The target is a mean nearest-neighbour distance of 2.100 Å, within 0.050 Å. There are 11 crystals of space group Pm-3m to choose from. Candidates are calculated one by one, using PBEsol in Quantum ESPRESSO. Each candidate comes with a known mean atomic mass. The values are listed here.

```
candidate  mean atomic mass (u)
Cr3AlN                     39.4
RbLi3I4                    76.7
Sr3CaTe4                  101.7
Fe3RhN                     56.9
Sr3PCl3                    57.2
SrPb3S4                   104.7
Cs3KF4                     64.2
Mg3NiO4                    24.5
Ca3AsP                     45.2
AlCo3C                     43.2
GaCu3N                     54.9
```

For crystals of space group Pm-3m, earlier results link two properties. When the mean atomic mass is higher, the mean nearest-neighbour distance is mostly larger. The search follows this trend.

The first candidate is RbLi3I4. Its mean nearest-neighbour distance comes out at 3.232 Å. This lies above the target. A lower mean atomic mass should help. Mg3NiO4 is taken next, with a mean atomic mass of 24.5 u. The result is 2.087 Å. That is close enough to 2.100 Å. So this crystal is the answer. It took two runs.